**MgZnO2 (Cm): biaxial strain in the (001) plane needed for a given in-plane stress**

Target: in-plane stress of -2.63 GPa for MgZnO2 (Cm), within 0.50 GPa. Setting to vary: biaxial strain in the (001) plane. Calculations with rigid-ion Morse in LAMMPS 22 Jul 2025. Settings are limited to -3, -1.5, +1.5 and +3 %. Other values cannot be run.

Initial setting +3 %. Got 4.22 GPa. Value too high at this point. More stretching needs more tensile stress, so we try +1.5 % next. The run gives 2.20 GPa.

By a straight line through the last two points, the target lies at about -2.1 %. The run at -1.5 %, the closest setting available, gives -2.37 GPa. Close enough to -2.63 GPa. Search done after three runs.